Search for the biaxial strain in the (111) plane that gives Hf2SiN4 (spinel) the wanted mean nearest-neighbour distance

The aim is to find the biaxial strain in the (111) plane at which Hf2SiN4 (spinel) has a mean nearest-neighbour distance of 1.919 Å (within 0.002 Å), using PET-MAD-S 1.6 calculations carried out with UPET 0.3.1. Only the settings 0, +1, +2 and +3 % were accessible in the calculations.

The search begins at 0 %, where the result is 1.913 Å. It is known that stretching a crystal usually moves its atoms apart. With the current value too low, +1 % is chosen next and yields 1.922 Å. For the neighbouring settings 0 % and +1 %, the results lie on either side of 1.919 Å, yet neither is close enough. The search therefore ends without a match. The nearest result, 1.922 Å, belongs to +1 %, and a linear estimate puts the target at about +0.7 %.